For CsRb3ICl3 (Pm-3m), the strain along [110] under uniaxial stress is sought at which the uniaxial stress equals 0.04 GPa, with a tolerance of 0.01 GPa. The values are obtained from calculations with SevenNet-l3i5 in SevenNet. For this purpose, computations are limited to the values -2, -1, +1 and +2 %.

The search begins at -1 %, where the result is -0.04 GPa. The result so far is too low. The relation that more stretching needs more tensile stress determines the side on which the search continues, and the calculation at +1 % yields 0.04 GPa. The result is therefore close enough to the target of 0.04 GPa, and the search ends after two runs.